The target was a surface energy of 0.39 J/m², within 0.03 J/m². The candidates were 10 films that contain tin. I calculated one at a time, with r2SCAN in the unnamed plane-wave code.

Earlier calculations give the mean nearest-neighbour distance for each candidate:

<table>
<tr><th>candidate</th><th>crystal structure</th><th>film</th><th>mean nearest-neighbour distance (Å)</th></tr>
<tr><td>SnSeS(110)</td><td>Imma</td><td>8.0 Å</td><td>2.56</td></tr>
<tr><td>SnC(11-20)</td><td>P3m1</td><td>7.2 Å</td><td>1.89</td></tr>
<tr><td>BeSnSb2(110)</td><td>I-42d</td><td>10.7 Å</td><td>2.53</td></tr>
<tr><td>NaSnP(11-20)</td><td>P6_3mc</td><td>3.9 Å</td><td>2.59</td></tr>
<tr><td>NiCuAgSn(110)</td><td>F-43m</td><td>6.7 Å</td><td>2.61</td></tr>
<tr><td>AuSn(10-10)</td><td>NiAs type</td><td>15.0 Å</td><td>2.81</td></tr>
<tr><td>MgNi2Sn(110)</td><td>Heusler</td><td>8.6 Å</td><td>2.57</td></tr>
<tr><td>CoCuSn2(10-10)</td><td>P-3m1</td><td>13.8 Å</td><td>2.52</td></tr>
<tr><td>PtSn4(001)</td><td>Ccce</td><td>9.6 Å</td><td>2.69</td></tr>
<tr><td>InSn(010)</td><td>C2/m</td><td>11.8 Å</td><td>3.19</td></tr>
</table>

Earlier results for films that contain tin show that those with a larger mean nearest-neighbour distance mostly have a lower surface energy. I used that to pick the next candidate. The first run was for SnSeS(110). It gave a surface energy of 0.33 J/m². The value was too low, so the next candidate needed a smaller mean nearest-neighbour distance. CoCuSn2(10-10) has 2.52 Å. Its result was 1.16 J/m². That is too high, so I picked a crystal with a larger mean nearest-neighbour distance: BeSnSb2(110), at 2.53 Å. It gave 0.70 J/m². The search came up empty after three runs. For a target of 0.39 J/m², the results and the search rule say the mean nearest-neighbour distance should lie between 2.53 Å and 2.56 Å. No untried candidate does. SnSeS(110) was the closest, at 0.33 J/m².